## Searching crystals that contain potassium for a target bulk modulus

Aim of this experiment: find, among 12 crystals that contain potassium, one with a bulk modulus of 23.46 GPa (tolerance 3.00 GPa). Method: PBEsol in VASP 6.6.1, one candidate after the other.

The table below lists the formation energy of each candidate, known from earlier calculations.

| candidate | formation energy (eV/atom) |
|---|---|
| CsK3Br4 (Pm-3m) | -1.8347 |
| K2MgH4 (I4/mmm) | -0.2891 |
| Rb3KH4 (Pm-3m) | -0.1901 |
| KNaSb2O6 (R3) | -1.7133 |
| KHgAs3O6 (R3) | -1.1727 |
| KNiF3 (cubic perovskite) | -2.1466 |
| Rb2KNb3O9 (P3m1) | -2.6003 |
| RbK3ZnP2 (R3m) | -0.3687 |
| KSnPBr2 (P-6m2) | -0.6984 |
| KH (rock salt) | -0.2181 |
| KYO2 (R-3m) | -2.8689 |
| KTcO4 (I4_1/a) | -1.8086 |

To guide the choice, we rely on a trend seen in earlier results for crystals that contain potassium: where the formation energy is higher, the bulk modulus is mostly lower.

1. We begin with KH. Result: 14.85 GPa.
2. Since we are below the target, we move to a lower formation energy. K2MgH4, at -0.2891 eV/atom, gives 24.51 GPa.

The search is complete: this is the crystal we were after, found after two runs.